Among 12 tin-doped crystals, we seek one with a change in volume per atom of 3.67 %, allowing a deviation of 0.10 %. Each candidate is calculated separately with MACE-MPA-0+D3(BJ), using MACE. Earlier calculations give the distance to the site's neighbours of each candidate, and these values are listed in the following table.

| candidate | crystal structure | defect | mean distance to neighbours (Å) |
|---|---|---|---|
| SiSe2 | Ibam | Sn-doped, cell of 36 atoms | 2.6620 |
| Sc2GaInO6 | R3 | Sn-doped, cell of 40 atoms | 2.0905 |
| SbPO4 | P2_1/m | Sn-doped, cell of 24 atoms | 1.9501 |
| GaTlTeSe | P-6m2 | Sn-doped, cell of 32 atoms | 2.7771 |
| In4SiGe3O14 | R-3m | Sn-doped, cell of 44 atoms | 2.0677 |
| Bi2SeO5 | Aem2 | Sn-doped, cell of 32 atoms | 1.9666 |
| GaInN2 | R3m | Sn-doped, cell of 28 atoms | 2.1199 |
| GaIn2Se3 | P1 | Sn-doped, cell of 36 atoms | 2.6540 |
| Ga2In2TeSe3 | P3m1 | Sn-doped, cell of 32 atoms | 2.6967 |
| AlGaO3 | R32 | Sn-doped, cell of 40 atoms | 2.0724 |
| ZnAl2O4 | spinel | Sn-doped, cell of 28 atoms | 2.0794 |
| Li2AlGaO4 | C222_1 | Sn-doped, cell of 32 atoms | 2.0021 |

Among tin-doped crystals, earlier results indicate that a larger distance to the site's neighbours mostly goes with a smaller change in volume per atom, so the search was steered by the distance to the site's neighbours of each candidate. Calculating Sn-doped Bi2SeO5 first yields a change in volume per atom of -0.55 %. Since the value lies below the target, the search moves to a smaller distance to the site's neighbours and takes Sn-doped SbPO4 (1.9501 Å), which yields 3.60 %. With this the search ended, since this crystal meets the target of 3.67 %, after two runs in total.